# Screening single layers by ionisation energy

The question is which of 9 single layers has an ionisation energy of 4.85 eV, within 0.08 eV. We calculate the ionisation energy one candidate at a time with LDA in GPAW 26.7.0. The crystal structures had been relaxed beforehand with PBE+D3(BJ). Here is the band gap of each candidate, taken from earlier calculations:

| candidate | band gap (eV) |
|---|---|
| CaBiS2F | 0.648 |
| Li3AlGa2S6 | 2.637 |
| GaAgBr4 | 1.280 |
| AlGaCl6 | 3.744 |
| BiSb3Te5Se | 0.602 |
| YIO | 3.383 |
| Bi4Se5S | 0.780 |
| ZrGeTe4 | 0.566 |
| SbAsTe2S | 0.772 |

For single layers, earlier results point to a trend: the band gap and the ionisation energy mostly rise together. So a larger band gap suggests a higher ionisation energy, and we pick accordingly. First up is YIO, with an ionisation energy of 6.46 eV. Since the value is too high, we try Bi4Se5S, which has a smaller band gap of 0.780 eV. Result: 6.12 eV. That is too high, so we move to a crystal with a smaller band gap: ZrGeTe4, at 0.566 eV. It gives 4.86 eV. This is the crystal we were looking for, so the search stops after three runs.